# Pressure needed to reach a target maximum zone-centre phonon frequency without LO shift for ZnSiN2 (P3m1)

At which pressure does the maximum zone-centre phonon frequency without LO shift of ZnSiN2 (P3m1) reach 1007 cm⁻¹, within 1 cm⁻¹? Calculations with PBE in VASP 6.6.1 answer this. Sampling is restricted to 0, 1.5, 3, 4.5 and 6 GPa, with nothing in between.

First run: 0 GPa, giving 985 cm⁻¹. Starting from an extreme setting gave a value that was too low. That leaves settings on one side only, and 1.5 GPa comes next, with a result of 993 cm⁻¹. Drawing a straight line through the last two points puts the target near 4.1 GPa, so 4.5 GPa comes next and gives 1007 cm⁻¹. This falls within the tolerance, so the search for 1007 cm⁻¹ ends with three runs.